Determination of the pressure that yields a target change in volume per atom in Si5Ge3 (P-43m)

This study seeks the pressure that brings the change in volume per atom of Si5Ge3 (P-43m) to -1.6 %, within 0.1 %, by means of Tersoff calculations with LAMMPS. The set of settings at which runs were possible comprises 0.5, 1, 1.5 and 2 GPa and no others.

The search starts at 0.5 GPa and returns -0.6 %. A result that is too high at the outermost setting leaves only one direction open. The subsequent run therefore used 1.5 GPa, for which the value was -1.6 %. With this result inside the tolerance, the search is complete after two runs in total.